## SiC (zinc blende): setting mean nearest-neighbour distance by shear strain between [001] and [110]

Target for SiC (zinc blende): mean nearest-neighbour distance of 1.8821 Å, tolerance 0.0008 Å. The setting varied is shear strain between [001] and [110]. Calculations use Tersoff in LAMMPS. Runs are possible only at 0, +1.2, +2.4 and +3.6 %.

Starting at +3.6 %: 1.8718 Å.

Starting at an end of the range gave a value that was too low. That leaves settings on one side only. The next run uses +1.2 % and gives 1.8823 Å. Close enough to the target of 1.8821 Å. Search finished.